**Determination of the biaxial strain in the (10-10) plane that gives TiO2 (P6_222) the required in-plane stress**

Calculations with PET-OMat-S in UPET are carried out at several settings of biaxial strain in the (10-10) plane in order to determine where the in-plane stress of TiO2 (P6_222) reaches -1.669 GPa, within 0.200 GPa. Runs can be carried out at -2, -1, +1 and +2 % only.

The search begins at +1 %, where the result is 0.824 GPa.

At this stage the result is too high. It is known that more stretching needs more tensile stress. The search therefore moves to -2 %, where the calculated value is -1.699 GPa. At -2 %, the value of -1.699 GPa is sufficiently close to -1.669 GPa. In total, two runs were needed.